We look for the share of Se replaced by S that brings the volume per atom of HgSe (wurtzite) to 26.32 Å³, within 0.20 Å³, calculating each setting with PBEsol in GPAW 26.7.0. Only the settings 0, 25, 50, 75 and 100 % are available, so the search is limited to these values.

We start at 50 % and get 27.27 Å³.

That is too high. One run does not show which way to go, so a second run follows at 0 %. It gives 29.05 Å³.

A straight line through the last two runs reaches the target at about 77 %. The nearest available setting is 75 %, which gives 26.42 Å³.

This meets the target of 26.32 Å³ within the tolerance. The search is complete.